Out of 15 barium-doped crystals, which one comes to a change in volume per atom of 3.725 %, within 0.200 %? We check the candidates one after another with PET-OMat-S+D3(BJ) in UPET.

We can start from earlier results, which give the following values of distance to the site's neighbours for the candidates.

```
candidate	crystal structure	defect	mean distance to neighbours (Å)
KLiTaNbO6	R3	Ba-doped, cell of 40 atoms	2.8363
LaNbO4	I4_1/a	Ba-doped, cell of 24 atoms	2.6724
K3GaO3	C2/m	Ba-doped, cell of 28 atoms	2.7495
CsRb3H4	Pm-3m	Ba-doped, cell of 32 atoms	2.7242
KNiPS4	P4_2/mnm	Ba-doped, cell of 28 atoms	3.2859
SrMoO4	I4_1/a	Ba-doped, cell of 48 atoms	2.7086
LuYO3	P3m1	Ba-doped, +1% biaxial strain in the (0001) plane, cell of 30 atoms	2.5270
Sr3Sc2O6	I4/mmm	Ba-doped, cell of 33 atoms	2.7120
PbTiO3	P4mm	Ba-doped, cell of 30 atoms	2.7787
Y2Sc3GaN6	P3m1	Ba-doped, cell of 48 atoms	2.5511
RbCdF3	cubic perovskite	Ba-doped, cell of 40 atoms	2.9634
SrBe3O4	P-62c	Ba-doped, cell of 48 atoms	2.9101
CsKGaAgF6	F-43m	Ba-doped, cell of 40 atoms	2.9036
Sr2ZrSnO6	I4/m	Ba-doped, cell of 30 atoms	2.8127
Sr2NiTeO6	I4/m	Ba-doped, cell of 30 atoms	2.7670
```

Earlier results for barium-doped crystals offer a useful guide: those with a larger distance to the site's neighbours mostly have a smaller change in volume per atom.

1. The first candidate is Ba-doped RbCdF3, with a change in volume per atom of 0.463 %.
2. That is too low, so the next pick has a smaller distance to the site's neighbours: Ba-doped Y2Sc3GaN6, at 2.5511 Å. It gives 2.031 %.
3. The result is below the target, so we turn to a crystal with a smaller distance to the site's neighbours, namely Ba-doped LuYO3 (2.5270 Å), which gives 3.691 %.

So this is the crystal we set out to find, and it took three runs to get there.